The question is which of 12 crystals of space group Pm has a mean nearest-neighbour distance of 2.046 Å, within 0.020 Å. I calculated the mean nearest-neighbour distance for one candidate at a time, with PBEsol in VASP 6.6.1.

This table lists the known mean atomic mass of every candidate.

| candidate | mean atomic mass (u) |
|---|---|
| TaVSe5 | 89.5 |
| PdPt2IrSi4 | 100.1 |
| Ta3Al3N8 | 52.6 |
| AlIn3SbN3 | 66.9 |
| HfTiIr2Si4 | 90.4 |
| Ga4SbAs2P | 72.7 |
| Ni2Pd2SiGe3 | 72.0 |
| ScAlGa2N4 | 33.4 |
| Zr2NiPtSi4 | 68.6 |
| Pd2Pt6Si7Ge | 103.3 |
| ZrHf3Si4 | 92.4 |
| TiNi3Si3Ge | 47.6 |

Earlier results for crystals of space group Pm show that those with a higher mean atomic mass mostly have a larger mean nearest-neighbour distance. I used that to choose among the candidates.

I started with Pd2Pt6Si7Ge, which gives 2.429 Å. The result is above the target. I moved to a crystal with a lower mean atomic mass, AlIn3SbN3 with 66.9 u. It comes out at 2.037 Å. This is the one. The search among the crystals stops here.